### Biaxial strain in the (10-10) plane as a control on the volume per atom of Ti4C3 (R-3m)

We ask at which biaxial strain in the (10-10) plane the volume per atom of Ti4C3 (R-3m) reaches 12.061 Å³, within 0.020 Å³, and answer this with PBEsol calculations in VASP. It should be kept in mind that the calculations were restricted to -3, -1.5, 0, +1.5 and +3 %.

A first calculation at 0 % gives a value of 12.357 Å³.

The current value is too high, and the physics offers a clear guide here: stretching a crystal usually gives it more volume. Following this, the search turns to -1.5 %, where the value is 12.220 Å³.

From a linear estimate based on the last two runs, the target should lie near -3.2 %. A run at the nearest available setting, -3 %, gives 12.068 Å³.

That result is close enough to the target, so no further runs are needed. In total the search took three runs.